For KCl (rock salt), we look for the thickness of a film with (001) faces that gives an electron affinity of 1.168 eV within 0.005 eV, using PBE+D3(BJ) calculations in VASP 6.6.1. The crystal structures stem from an earlier relaxation with PBEsol. Runs are possible only at 6.2, 9.4, 12.5 and 15.6 Å, and the search therefore stays within this set.

At 6.2 Å, the first calculation yields 1.242 eV.

The value from the first run is too high. That run used an extreme setting, so the search moves to the one side left open and tries 12.5 Å. The result is 1.169 eV. With this result inside the tolerance around the target of 1.168 eV, the search concludes after two runs.